### Which strain along [010] under uniaxial stress brings NiPd2PtSi4 (Pm) to the target volume per atom?

Here we search for the strain along [010] under uniaxial stress at which the volume per atom of NiPd2PtSi4 (Pm) equals 14.038 Å³ to within 0.005 Å³, using PBEsol in VASP. The workflow supports runs at 0, +1, +2 and +3 % and at no other settings.

Our first run is at 0 % and gives 13.982 Å³. So far the result is too low. We know that stretching a crystal usually gives it more volume, and that points the search toward +1 %. The run with +1 % gave 14.008 Å³. Drawing a straight line through the last two results puts the target at about +2.2 %. We run at +2 %, the closest setting available, and get 14.038 Å³. This meets the target of 14.038 Å³ within the tolerance, so no further runs are needed.